We search 10 crystals that contain phosphorus for one with an elastic constant C44 of 34.55 GPa (to within 2.00 GPa), calculating candidates one by one with PET-OMat-S in UPET.

Earlier calculations give the formation energy of each candidate, listed below.

| candidate | structure | formation energy (eV/atom) |
|---|---|---|
| NbP | I4_1md | -0.98 |
| In3P2N | P3m1 | 0.00 |
| In4As2PN | P-42m | -0.06 |
| AlInP2 | P-4m2 | -0.42 |
| Al3As2P | P3m1 | -0.52 |
| MgCuPCl | P4/mmm | -0.43 |
| AlGa2SbP2 | I-4m2 | -0.34 |
| Al3Ga3As2PN3 | P31m | -0.31 |
| Co2P | antifluorite | -0.59 |
| AlGa2In3P6 | P31m | -0.33 |

For crystals that contain phosphorus, earlier results suggest that the elastic constant C44 is mostly lower where the formation energy is higher, and the search follows this trend. In3P2N comes first, and its elastic constant C44 is 28.58 GPa. Since the value falls short, we try In4As2PN, whose formation energy is lower at -0.06 eV/atom. It gives 34.61 GPa. The search ends here, since this crystal is the one that matches 34.55 GPa.